Calculations at the PET-MAD-S 1.6 level in UPET were used to locate the biaxial strain in the (0001) plane at which TiSn3TeS7 (R3m) attains a density of 4.273 g/cm³, to within 0.009 g/cm³. Runs can be carried out only at -1.5, -0.75, 0, +0.75 and +1.5 %, with no intermediate settings.

At 0 %, the initial run returns 4.334 g/cm³. With the current value too high, the choice of the next setting follows from the fact that stretching a crystal usually lowers its density. Accordingly, +1.5 % is calculated next and yields 4.246 g/cm³. A straight line through the last two runs reaches the target at about +1.04 %. The nearest available setting is +0.75 %, which gives 4.291 g/cm³. No available setting reproduces 4.273 g/cm³ within the tolerance. The results for the neighbouring settings +0.75 % and +1.5 % enclose the target, and the one for +0.75 %, 4.291 g/cm³, comes closest. Interpolating linearly between them places the target at about +1.05 %.